To find out at which biaxial strain in the (001) plane the minimum direct gap of MgBe3Ge4P8 (C2) equals 1.98 eV within 0.02 eV, a series of HSE12 runs was made in VASP 6.6.1. All geometries were relaxed with HSE06 first, and the values here were calculated on those. Keep in mind that results exist only at -2.25, -1.5, -0.75 and 0 %.

We start at 0 %, which gives 2.09 eV. An extreme setting was tried first. The value there is too high. Only one direction is left open. Setting −1.5 % is run next. It yields 1.85 eV. Drawing a straight line through the last two results puts the target near −0.69 %. The nearest setting we can use is −0.75 %, with a result of 1.99 eV. That result is within the tolerance, which ends the search.

Here are all the runs described above, in the order they were made.

| strain (%) | minimum direct gap (eV) |
|---|---|
| 0 | 2.09 |
| −1.5 | 1.85 |
| −0.75 | 1.99 |